Finding a crystal of chosen Debye temperature among crystals of the CsCl type

Calculations with r2SCAN in VASP are run on one candidate at a time to find which of 12 crystals of the CsCl type has a Debye temperature of 209.8 K, within 20.0 K.

Listed below is the mean atomic mass of each candidate, known beforehand.

| candidate | mean atomic mass (u) |
|---|---|
| InPd | 111 |
| YMg | 57 |
| LuAg | 141 |
| VRu | 76 |
| LaCd | 126 |
| TiFe | 52 |
| TiOs | 119 |
| NbMo | 94 |
| CsCl | 84 |
| LaTe | 133 |
| BaHg | 169 |
| FeCo | 57 |

For crystals of the CsCl type, earlier data link a higher mean atomic mass to a lower Debye temperature in most cases, and this steers the selection. Starting with TiFe, the calculated Debye temperature is 580.7 K. That is too high. The next candidate has a higher mean atomic mass: LuAg (141 u), which gives 210.4 K. The search ends with this crystal, which meets the target after two runs.